### Finding a crystal with a chosen formation energy among crystals of four elements

Which of these 9 crystals of four elements has a formation energy of −0.1046 eV/atom, within 0.0200 eV/atom? I calculate the formation energy one candidate at a time, with LDA in CP2K. Each candidate with its known mean atomic mass:

| candidate | structure | mean atomic mass (u) |
|---|---|---|
| Ga2In3As2P3 | Imm2 | 72.7 |
| InCuAgSn | Pm | 101.2 |
| Hg4PbTe4Se | R3m | 159.9 |
| Cd6TeSeS4 | P3m1 | 84.1 |
| Sc2Al2GaAs5 | Imm2 | 58.8 |
| Zn6CdTe4Se3 | R3m | 89.4 |
| AlIn2AsP2 | P3m1 | 65.6 |
| Ga2In2Sb3P | P-42m | 95.7 |
| Cd5TeSeS3 | Imm2 | 86.5 |

I rely on a trend seen in earlier results for crystals of four elements: a higher mean atomic mass usually means a higher formation energy.

AlIn2AsP2 comes first. It gives −0.3022 eV/atom.

That is below the target. Next is Zn6CdTe4Se3, with a higher mean atomic mass of 89.4 u. Result: −0.4826 eV/atom.

The rule of thumb fails for Zn6CdTe4Se3: its result moved away from the target. The mean atomic mass alone is not enough. I continue. Since the result is too low, Hg4PbTe4Se is chosen next for its higher mean atomic mass of 159.9 u, and it gives −0.1156 eV/atom.

This crystal meets the target. Done after three runs.